Among 11 crystals of two elements, one is sought with a Debye temperature of 413.3 K, within 10.0 K. Since each Debye temperature must be calculated with PBEsol in the unnamed code, the candidates are taken one by one. Earlier calculations give the volume per atom for each candidate, as shown below.

| candidate | volume per atom (Å³) |
|---|---|
| MnS (rock salt) | 15.2 |
| CeS (rock salt) | 22.0 |
| InAs (zinc blende) | 28.2 |
| YS (rock salt) | 20.3 |
| AuSn (NiAs type) | 22.6 |
| WMo3 (Fm-3m) | 15.4 |
| Ga3In5 (Fmmm) | 22.8 |
| PtSn (NiAs type) | 20.0 |
| Sc3O (P6_322) | 17.3 |
| PdSn2 (fluorite) | 22.3 |
| WMo (P4/mmm) | 15.5 |

Since earlier results for crystals of two elements show that a larger volume per atom mostly comes with a lower Debye temperature, the candidates are chosen with this in mind. Starting with YS, the Debye temperature is found to be 377.7 K. The result falls short of the target. The next candidate therefore has a smaller volume per atom: PtSn (20.0 Å³), which gives 235.8 K. The calculation for PtSn does not follow the rule of thumb, since it moved away from the target. The volume per atom alone is therefore not decisive, and the search continues. Since the value lies below the target, MnS follows, with its smaller volume per atom of 15.2 Å³. It yields 413.5 K. This crystal is therefore the one that was sought, and the search ends here.